**Searching sheets that contain bromine for a target band gap**

The aim is to find, among 9 sheets that contain bromine, one with a band gap of 1.9 eV to within 0.1 eV. I compute the band gap for one candidate at a time using r2SCAN+rVV10 in the unnamed plane-wave code. I start from the mean nearest-neighbour distance values of the candidates, known from earlier calculations and collected in the following table.

```
candidate            form  mean nearest-neighbour distance (Å)
Ti2BrN2Cl    single layer                               2.1719
NaLiNb2Br12      2 layers                               2.5465
NiBr2            3 layers                               2.5365
PbIBr        single layer                               3.1051
FeBr2            4 layers                               2.6045
Ti4BrN4Cl3   single layer                               2.1569
GeSnI2Br2        2 layers                               2.9216
PbBr2            3 layers                               3.0415
HfBrN        single layer                               2.3262
```

Among sheets that contain bromine, a larger mean nearest-neighbour distance has mostly gone with a larger band gap in earlier results, and I rely on this to choose among the candidates.

1. I begin with PbIBr and find a band gap of 2.8 eV.
2. The value lies above the target, so I select GeSnI2Br2, with a smaller mean nearest-neighbour distance of 2.9216 Å. I find 1.9 eV.

The value agrees with 1.9 eV within the tolerance, so this crystal is the answer to the search.